Which of 9 crystals that contain nitrogen has a density of states near the Fermi level of 0.337 states/eV per atom, within 0.010 states/eV per atom? The density of states near the Fermi level is calculated with WC in ABINIT, one candidate at a time. The crystal structures were relaxed beforehand with PBE, a different method from the one used for the values here.

The following table gives the known mean atomic mass of every candidate.

| candidate | structure | mean atomic mass (u) |
|---|---|---|
| Ti2CN | P4/mmm | 30.44 |
| Ta2WCN2 | Amm2 | 97.63 |
| Zr2CN | P4/mmm | 52.12 |
| Nb2CN | P4/mmm | 52.96 |
| NbN | WC type | 53.46 |
| ZrHfN2 | Pmmn | 74.43 |
| Hf2CN | P4/mmm | 95.75 |
| Ti2NbMoN4 | P3m1 | 42.58 |
| ZrTiN2 | Pmmn | 41.78 |

Within crystals that contain nitrogen, the density of states near the Fermi level has mostly been lower where the mean atomic mass is higher, according to earlier results. This rule, limited to crystals that contain nitrogen, steers the choice of candidates.

The first candidate is Zr2CN, with a density of states near the Fermi level of 0.257 states/eV per atom. Because this is too low, we try ZrTiN2, which has a lower mean atomic mass (41.78 u), and obtain 0.334 states/eV per atom. This crystal meets the target of 0.337 states/eV per atom, and the search stops after two runs.